For Al (P6_3/mmc), we look for the pressure that gives a volume per atom of 15.824 Å³ (within 0.050 Å³). Calculations with rSCAN in GPAW will tell us. We can only run the calculation at a fixed set of settings. These are 0, 1.5, 3 and 6 GPa.

Run one, at 0 GPa, gives 16.063 Å³.

We are too high at the moment. Recall that pressure lowers the volume per atom. This points us to 3 GPa, which gives 15.555 Å³.

Draw a straight line through the last two runs. It reaches the target at about 1.4 GPa. The nearest available setting is 1.5 GPa. It gives 15.797 Å³.

This is close enough to the target of 15.824 Å³. We stop here.